**Search over biaxial strain in its plane for a wanted maximum zone-centre phonon frequency without LO shift of ZrPI (single layer)**

At which biaxial strain in its plane does the maximum zone-centre phonon frequency without LO shift of ZrPI (single layer) come to 296.6 cm⁻¹, within 1.0 cm⁻¹? Calculations with PBEsol, run in the unnamed code, are used to settle this. The available settings are 0, +1, +2 and +3 %, and runs at any other setting are not possible.

At 0 %, the starting point, the result is 322.6 cm⁻¹. With the starting setting at the edge of what is available and its result above the target, the search can only proceed in one direction. It moves to +2 %, where the calculation returns 305.1 cm⁻¹. Drawing a straight line through the two most recent results puts the target near +3.0 %, so the next run uses the closest available setting, +3 %, and obtains 296.4 cm⁻¹. This meets the target within the allowed tolerance, and the search ends with three runs in total.